Among 9 crystals of three elements, one is sought whose maximum zone-centre phonon frequency without LO shift equals 353.2 cm⁻¹ within 20.0 cm⁻¹. The candidates are calculated one after the other with PBE in VASP 6.6.1. For each candidate, the mean nearest-neighbour distance has already been calculated. The values are as follows.

| candidate | mean nearest-neighbour distance (Å) |
|---|---|
| Sc4AlN5 (R-3m) | 2.210 |
| VAlB4 (Pmmm) | 1.927 |
| TaMo3C4 (Pm-3m) | 2.199 |
| MgInSn2 (Heusler) | 3.241 |
| HfVO4 (P-4m2) | 1.981 |
| Cs3Sb2I9 (P-3m1) | 3.268 |
| LiBeSb (P6_3/mmc) | 2.621 |
| Ti2SiGe (Pmmm) | 2.634 |
| CuAg3O2 (R-3m) | 1.967 |

The choice is guided by earlier results for crystals of three elements: where the mean nearest-neighbour distance is larger, the maximum zone-centre phonon frequency without LO shift mostly takes a smaller value. The first crystal calculated is Cs3Sb2I9, with a result of 157.7 cm⁻¹. Since the value is too low, a candidate with a smaller mean nearest-neighbour distance is chosen, namely Ti2SiGe (2.634 Å). The calculation gives 355.8 cm⁻¹. The result matches the target of 353.2 cm⁻¹ within the tolerance, so this crystal is the one looked for, found after two runs.